**Search over pressure for a chosen lattice parameter c of B2PN (P3m1)**

This entry records a search over pressure for B2PN (P3m1). The target is a lattice parameter c of 4.851 Å, within 0.001 Å, and each run is an r2SCAN calculation in GPAW. The available runs cover 0, 1.5, 3 and 4.5 GPa and nothing in between.

My first calculation is at 0 GPa. It gives 4.860 Å. With the value too high, I used what is known from physics: pressure usually shortens the lattice parameters. That pointed me to 3 GPa, and the run gave 4.843 Å. The linear estimate from the last two points is 1.6 GPa. I take 1.5 GPa as the nearest available setting. It gives 4.851 Å. That is close enough, so no further runs were needed.